Worked exercise: using PBE in SIESTA, determine the pressure for which the band gap of AlPO4 (P3_221) equals 6.12 eV to within 0.03 eV. The calculations can be carried out only at the following settings: 0, 5, 10, 15 and 20 GPa.

A first calculation at 0 GPa yields 5.56 eV. With the first run made at a limit of the range and its value too low, settings on only one side are left for consideration. 5 GPa is selected next. The result is 5.86 eV. Drawing a straight line through the two most recent results, we expect the target near 9.3 GPa. We therefore run at 10 GPa, the closest setting to hand, and obtain 6.03 eV. Not far enough yet, although the direction is right. A run further on, at 15 GPa, returns 6.14 eV. The value is now close enough to 6.12 eV, and no further runs are needed. By interpolation between the runs made, the value would equal 6.12 eV at roughly 14.09 GPa.